We have 9 crystals that contain germanium. We want one with a shear modulus of 110.1 GPa, give or take 3.0 GPa. Each candidate is calculated in turn with PET-OMat-S in UPET. The following table lists the volume per atom of the candidates. All values come from earlier calculations.

```
candidate	structure	volume per atom (Å³)
HfGeO4	Pmn2_1	11.22
Ni2Pd4SiGe2	Pm	14.23
NiIrSiGe	Pm	14.29
IrGeP	Pmn2_1	16.25
Si6Ge3Sn2C	Cm	21.43
CoNi6IrSi4Ge4	Pm	13.17
YCdGe	P6_3/mmc	22.49
SiGe3	P-4m2	22.87
Pd4Ge2SnPb	Pm	18.74
```

Earlier results for crystals that contain germanium show a trend. Those with a larger volume per atom mostly have a lower shear modulus. We use this to guide the choice.

1. The first candidate is Si6Ge3Sn2C. Its shear modulus comes out as 41.7 GPa.
2. The result is too low. CoNi6IrSi4Ge4 has a smaller volume per atom, namely 13.17 Å³. It comes out at 63.4 GPa.
3. The last result is too low. So the next candidate has a smaller volume per atom: HfGeO4, at 11.22 Å³. It gives 111.5 GPa.

The target was 110.1 GPa. This crystal meets it, so the search stops here.